Which of 8 crystals that contain boron has a formation energy of −0.4569 eV/atom, within 0.0100 eV/atom? The formation energy is calculated with SCAN+rVV10 in VASP, one candidate at a time. The table lists the mean nearest-neighbour distance for each candidate, taken from earlier calculations.

| candidate | mean nearest-neighbour distance (Å) |
|---|---|
| InB4Sb4P (I-4) | 2.19 |
| AlGaBP3 (P3m1) | 2.16 |
| GaBN2 (P-4m2) | 1.70 |
| InAu2BSe4 (I-4) | 2.27 |
| AlBPN (Pmc2_1) | 1.76 |
| InAg2BSe4 (I-4) | 2.28 |
| SmB5C (P4mm) | 1.80 |
| InAgAuBSe4 (I-4) | 2.27 |

Among crystals that contain boron, a larger mean nearest-neighbour distance mostly goes with a higher formation energy, according to earlier results. The choice of candidate follows this. The first candidate is InAgAuBSe4, and its formation energy comes out as −0.2023 eV/atom. That lies above the target. Choosing a smaller mean nearest-neighbour distance leads to AlGaBP3, at 2.16 Å, which gives −0.3216 eV/atom. The result is too high. Next is AlBPN, whose mean nearest-neighbour distance is smaller at 1.76 Å, and it gives −0.4611 eV/atom. This crystal meets the target within the tolerance, which ends the search.